SiSI2 (C2/m): adjusting strain along [010] under uniaxial stress to reach a prescribed density of states near the Fermi level

The aim is to find the strain along [010] under uniaxial stress at which the density of states near the Fermi level of SiSI2 (C2/m) reaches 0.368 states/eV per atom, within 0.006 states/eV per atom. This is determined by a series of rVV10 calculations in the unnamed plane-wave code. Within this study, a crystal can be evaluated at -3, -1.5, 0, +1.5 and +3 % only.

A first calculation is made at 0 % and returns 0.440 states/eV per atom. The value is too high. Since one run alone does not indicate the direction, a further calculation is performed at +1.5 %. It yields 0.473 states/eV per atom.

The last two results, joined by a straight line, point to about -3.3 %. Calculation at the nearest available setting, -3 %, returns 0.368 states/eV per atom. This is within the tolerance around the target, and no further runs are needed. The search required three runs in total.